The aim of this experiment is to find the biaxial strain in the (110) plane at which Si5Ge (I-4m2) has a volume per atom of 20.22 Å³, with a tolerance of 0.02 Å³. The runs use PET-MAD-S 1.6 in UPET. Calculations are available only at the following settings: -1.5, -1, -0.5 and 0 %.

A first calculation at 0 % returns 20.56 Å³. The value so far is too high. Since stretching a crystal usually gives it more volume, the next run moves to -1 %, which gives 20.33 Å³.

Assuming a straight-line dependence through the last two runs, the target would be met at about -1.48 %. At -1.5 %, the nearest available setting, the result is 20.21 Å³. With this the target of 20.22 Å³ is met within the tolerance, and the search is complete.

The following table gathers the runs described so far, listed in the sequence in which they were performed.

```
strain (%)  volume per atom (Å³)
0                          20.56
-1                         20.33
-1.5                       20.21
```